The task is to find a crystal among 11 crystals with the half-Heusler structure whose longitudinal speed of sound is 3.89 km/s. A deviation of 0.10 km/s is allowed. We calculate one candidate after another with PBEsol in the unnamed code.

For each candidate, the volume per atom is already known from previous calculations. The table collects them.

\begin{tabular}{lr}
\hline
candidate & volume per atom (Å³) \\
\hline
CuAgPt & 16.195 \\
MgZnSn & 21.436 \\
HfRhP & 17.103 \\
NbNiSi & 14.747 \\
TiNiGe & 14.575 \\
TaIrGe & 17.657 \\
ThNiSn & 22.863 \\
VRuSi & 15.089 \\
ZrNiGe & 16.435 \\
TiAlCu & 15.825 \\
MgAgSn & 22.332 \\
\hline
\end{tabular}

Among crystals with the half-Heusler structure, a larger volume per atom mostly goes with a lower longitudinal speed of sound. This is known from earlier results. It guides the choice of candidates.

We start with MgZnSn. The result is 4.06 km/s. The last result is too high. We therefore try MgAgSn, whose volume per atom of 22.332 Å³ is larger. This gives 3.94 km/s. This crystal meets the tolerance. The search ends after two runs.